For Al2AsP (R3m), the thickness of a film with (11-20) faces is varied until the band gap reaches 2.401 eV within 0.050 eV, with each run calculated by r2SCAN in VASP. Before these calculations, the structures were relaxed with a different method, PBEsol. At settings other than 3.9, 7.9, 11.8 and 15.8 Å, no runs could be done.

The first run, at 15.8 Å, gives 1.380 eV. With the first run at the limit of the range and its value too low, only the settings on the far side were left to try. 7.9 Å came next and gave 1.550 eV.

The value approached the target but did not reach it, so 3.9 Å is tried next and gives 2.435 eV. This is within the tolerance, so the search ended after three runs.

All of these runs are collected in the following table in the order they were carried out.

| thickness (Å) | band gap (eV) |
|---|---|
| 15.8 | 1.380 |
| 7.9 | 1.550 |
| 3.9 | 2.435 |